# Setting the pressure to reach a target mean nearest-neighbour distance in WMoSe2S2 (R3m)

We sought the pressure at which the mean nearest-neighbour distance of WMoSe2S2 (R3m) reaches 2.442 Å, within 0.001 Å. The mean nearest-neighbour distance was calculated with CHGNet 0.3.0+D3(BJ) in the chgnet package. Only 0, 1, 2 and 3 GPa are available as settings for the runs.

The run at 0 GPa gives 2.453 Å. It is known that pressure usually brings the atoms closer together. The result so far was too high, so the next setting was 1 GPa. This gave 2.449 Å. The linear estimate is 2.7 GPa. The nearest setting we can use is 3 GPa. It gives 2.442 Å. The search stops here, since the result matches 2.442 Å within the tolerance.